Problem: which of 9 single layers has an ionisation energy of 5.616 eV, within 0.060 eV? The ionisation energy is calculated with SCAN in GPAW, one candidate at a time. Given data: the band gap of every candidate, taken from earlier calculations.

```
candidate	band gap (eV)
GaTe	1.744
PtS2	2.186
InCuSe2	1.392
GaS	2.852
ZnAl2Se4	1.589
AlS	2.442
GaSe	2.443
InTe	1.869
InCuTe2	0.946
```

Since earlier results for single layers mostly pair a larger band gap with a higher ionisation energy, this trend directs the search.

The search begins with InCuTe2, which gives 4.804 eV. Too low. Next is GaTe, chosen for its larger band gap of 1.744 eV, and it gives 5.474 eV. A straight line through the last two results puts the target at a band gap of about 1.913 eV. Of the crystals left, InTe comes nearest (1.869 eV) and gives 5.623 eV. Match found. The search is complete after three runs.